Searching over the strain along [110] under uniaxial stress for a chosen volume per atom of BaSrTi2O6 (P4mm)

The question is at which strain along [110] under uniaxial stress the volume per atom of BaSrTi2O6 (P4mm) reaches 12.348 Å³, within 0.007 Å³. I answered it with calculations using PBEsol in VASP 6.6.1. The available runs are at -1.6, -0.8, 0, +0.8 and +1.6 %, and computing at any other setting was not possible.

Starting at -0.8 %, the result is 12.271 Å³. The value so far is too low. Since stretching a crystal usually gives it more volume, the next setting to try is +0.8 %, which gave 12.345 Å³. With that, the target is met within tolerance and no further runs are needed.